# Screening crystals that contain sulfur by their volume per atom

We have 13 crystals that contain sulfur. We want one with a volume per atom of 17.71 Å³, give or take 0.40 Å³. Each candidate is calculated separately with rev-vdW-DF2 in VASP.

Here are the candidates with their mean atomic mass. These values are known in advance.

```json
[
  {"candidate": "NbW3S8 (Imm2)", "mean atomic mass (u)": 75},
  {"candidate": "Nb3WTe7S (Pm)", "mean atomic mass (u)": 116},
  {"candidate": "Pb4TeSeS2 (Pmm2)", "mean atomic mass (u)": 137},
  {"candidate": "GeSb2Te2S2 (R-3m)", "mean atomic mass (u)": 91},
  {"candidate": "WMo3Te4S4 (Pm)", "mean atomic mass (u)": 93},
  {"candidate": "NbReMo2S8 (Pmm2)", "mean atomic mass (u)": 61},
  {"candidate": "Ge3SnTeSeS2 (Pm)", "mean atomic mass (u)": 76},
  {"candidate": "MoS3 (Pnma)", "mean atomic mass (u)": 48},
  {"candidate": "Ti2Sn2Se7S (P3m1)", "mean atomic mass (u)": 77},
  {"candidate": "GeSn3AsS2Cl (Pm)", "mean atomic mass (u)": 75},
  {"candidate": "MnTeS (P2/m)", "mean atomic mass (u)": 72},
  {"candidate": "Sn2S3O12 (R-3)", "mean atomic mass (u)": 31},
  {"candidate": "CdPbSeS (P-6m2)", "mean atomic mass (u)": 108}
]
```

Earlier work on crystals that contain sulfur gives us a hint. If the mean atomic mass is higher, the volume per atom is mostly larger as well. We follow this hint when choosing. Our first choice is WMo3Te4S4. For it we obtain 21.80 Å³. The target is lower than this. We move to a crystal with a lower mean atomic mass. That is NbW3S8, at 75 u. The result is 18.20 Å³. A linear estimate from the last two results places the target near a mean atomic mass of 73 u. The closest remaining candidate is MnTeS, at 72 u, giving 20.92 Å³. This step did not help. The result for MnTeS went the wrong way. The mean atomic mass is only a rough guide. So we keep searching. Since the value exceeds the target, the next candidate should have a lower mean atomic mass. This is NbReMo2S8, at 61 u, which yields 17.79 Å³. Here we have found the crystal we were looking for. No more candidates need checking.